Runs with PET-OMat-S in UPET 0.3.1 were made to find the pressure at which Mn3Fe5 (Cmm2) had a volume per atom of 10.34 Å³, within 0.05 Å³. Runs were possible only at the following settings: 0, 3, 6, 9 and 12 GPa.

The first run, at 0 GPa, gave 11.26 Å³.

The run left the value too high. As pressure lowers the volume per atom, the setting was moved to 6 GPa, and the result was 10.86 Å³.

Following a straight line through the last two points, the target was expected at about 13.8 GPa. The next run, at 12 GPa, gave 10.33 Å³.

This met the tolerance, and no further runs were needed. In total, three runs were made.